The density of MgZnPI (P3m1) is to be brought to 3.94 g/cm³ (tolerance 0.04 g/cm³) by varying the pressure. Each run uses PBEsol in VASP 6.6.1. Runs can be set up at 0, 2, 4 and 8 GPa. Intermediate settings are not possible.

First run at 4 GPa: 4.13 g/cm³. Current value: too high. Since pressure raises the density, the next setting is 0 GPa. Result: 3.70 g/cm³. Straight-line estimate: 2.2 GPa. Next run at the nearest available setting, 2 GPa. Result 3.93 g/cm³. The target was 3.94 g/cm³, and this result is within tolerance. Done.

Runs, in chronological order:

| pressure (GPa) | density (g/cm³) |
|---|---|
| 4 | 4.13 |
| 0 | 3.70 |
| 2 | 3.93 |